## Identifying a candidate with the required band gap among crystals that contain gallium

Using GPAW with revPBE, the band gap is calculated for candidates from 12 crystals that contain gallium, one at a time, until one reaches 3.2 eV within 0.1 eV.

The candidates and their mean nearest-neighbour distance, as obtained in earlier calculations, are tabulated below.

```
candidate           mean nearest-neighbour distance (Å)
ScAl2GaO6 (R3)                                    1.935
GaAl3N4 (Pm)                                      1.923
GaAlN2 (P-4m2)                                    1.941
GaInN2 (Pmn2_1)                                   2.042
GaSb (zinc blende)                                2.710
LuAl2GaO6 (R3)                                    1.956
Al2Ga6As7P (Cm)                                   2.481
GaIn3N4 (Pm)                                      2.096
Ga8As3P5 (Pm)                                     2.431
GaMo2 (P6_3/mmc)                                  2.621
ScGaAu (P6_3mc)                                   2.727
Ga5InAsP5 (P3m1)                                  2.433
```

Among crystals that contain gallium, a larger mean nearest-neighbour distance has mostly gone with a smaller band gap in earlier results. This trend is used to choose which candidate to try. Starting with Ga5InAsP5 gives a band gap of 0.7 eV. The result lies below the target. The next choice, GaAl3N4, has a smaller mean nearest-neighbour distance of 1.923 Å and gives 3.2 eV. This crystal is therefore the one being looked for.